Our goal here: a maximum zone-centre phonon frequency without LO shift of 316 cm⁻¹ for TiCu (P4/nmm), within 1 cm⁻¹, by choosing the right pressure. All runs are done with PBE in GPAW. Calculations are limited to this set: 0, 1.5, 3 and 6 GPa.

We start at 1.5 GPa and get 303 cm⁻¹.

We are below the target and do not yet know which way to go, so we also run at 3 GPa. That gives 307 cm⁻¹.

From the last two runs, a linear estimate puts the target at roughly 6.4 GPa. We run at 6 GPa, as close as we can get, and obtain 316 cm⁻¹.

This is within the tolerance of the target, so the search stops here.